# Tuning the volume per atom of CoPt3Ge4 (Pm) by biaxial strain in the (001) plane

The question is at which biaxial strain in the (001) plane the volume per atom of CoPt3Ge4 (Pm) reaches 15.58 Å³, within 0.02 Å³. It is answered by calculations with r2SCAN in VASP. At settings other than 0, +0.75, +1.5 and +2.25 %, no runs could be done.

At 0 %, the first calculation yields 15.48 Å³. The current result is too low, and stretching a crystal usually gives it more volume. This fixes the side on which the next setting is chosen. At +1.5 % the calculation gives 15.71 Å³. Drawing a straight line through the two most recent results gives an estimate of about +0.65 %. At the nearest available setting, +0.75 %, the value is 15.59 Å³. Since this value satisfies the tolerance, the search terminates after three runs.